We are looking for a density of 6.009 g/cm³, within 0.200 g/cm³, among 13 crystals with the rutile structure that contain oxygen. The density is calculated for one crystal at a time, with CHGNet 0.3.0 in the chgnet package. The table below gives the mean atomic mass of each candidate, which is known beforehand.

| candidate | mean atomic mass (u) |
|---|---|
| SiO2 | 20.0 |
| HfO2 | 70.2 |
| TiO2 | 26.6 |
| NbO2 | 41.6 |
| PdO2 | 46.1 |
| GeO2 | 34.9 |
| RuO2 | 44.4 |
| CeO2 | 57.4 |
| MoO2 | 42.6 |
| TaO2 | 71.0 |
| SnO2 | 50.2 |
| PbO2 | 79.7 |
| IrO2 | 74.7 |

Among crystals with the rutile structure that contain oxygen, a higher mean atomic mass has mostly gone with a higher density in earlier results, which tells us where to look.

First up is SiO2, with a result of 4.138 g/cm³.

Since the result is too low, GeO2 comes next. Its mean atomic mass of 34.9 u is higher. The calculation gives 5.946 g/cm³.

That matches the target of 6.009 g/cm³, so the search ends with this crystal.